## Band gap of MgTaNbO6 (P4_2nm) as a function of biaxial strain in the (001) plane

The aim here is to find the biaxial strain in the (001) plane at which MgTaNbO6 (P4_2nm) has a band gap of 2.430 eV, within 0.004 eV. The band gap was calculated with LDA in GPAW 26.7.0. The geometries entering these calculations come from a prior relaxation with PBEsol. Runs could be performed only at 0, +0.75, +1.5 and +2.25 %.

A first run at 0 % gives 2.462 eV. Because the first run was made at an extreme setting and its value came out too high, the search can move in one direction only. With +1.5 %, the result is 2.402 eV. The linear estimate based on the last two runs is about +0.80 %. At +0.75 %, the nearest setting available, the result is 2.429 eV. The result falls within the tolerance, which completes the search after three runs.